### A search among crystals that contain magnesium for a chosen shear modulus

Goal: a shear modulus of 88.60 GPa, to within 3.00 GPa. The candidates are 14 crystals that contain magnesium. PBEsol calculations in the unnamed plane-wave code are run for one at a time. The formation energy of every candidate is known from earlier calculations. Here they are.

| candidate | formation energy (eV/atom) |
|---|---|
| Ca3MgSe4 (Imm2) | -1.70 |
| Mg2SnS3 (Immm) | -1.08 |
| Mg5Te4S (I-4m2) | -0.92 |
| Mg2Zn2TeS3 (P3m1) | -0.89 |
| MgIn2SnN4 (Pm) | -0.18 |
| Mg2AlAuTe4 (I-42m) | -0.52 |
| Mg2SiSnO6 (R3) | -2.46 |
| Mg6TeSeO12 (R-3) | -2.09 |
| MgPb3Te2Se2 (R3m) | -0.57 |
| MgGeBi2 (I-42d) | 0.11 |
| MgCdO2 (P-4m2) | -1.81 |
| Mg2SiGeN4 (P2_1) | -0.97 |
| MgSb2O6 (P4_2/mnm) | -1.81 |
| MgZnO2 (Cmmm) | -2.04 |

Earlier results for crystals that contain magnesium show a trend. Those with a higher formation energy mostly have a lower shear modulus. This guides the choice.

We start with Mg5Te4S. The result is 12.16 GPa. This falls short. A lower formation energy should help, so Mg2SiSnO6 is tried. Its formation energy is -2.46 eV/atom, its result 95.51 GPa. The linear estimate is a formation energy of about -2.33 eV/atom. Nearest among the rest is Mg6TeSeO12, with -2.09 eV/atom. Its result is 73.90 GPa. After three runs, no match has turned up. The guiding rule, together with these results, places the wanted formation energy between -2.46 eV/atom and -2.09 eV/atom. No candidate left to try lies inside that window. Of all the crystals computed, Mg2SiSnO6 came nearest, with 95.51 GPa.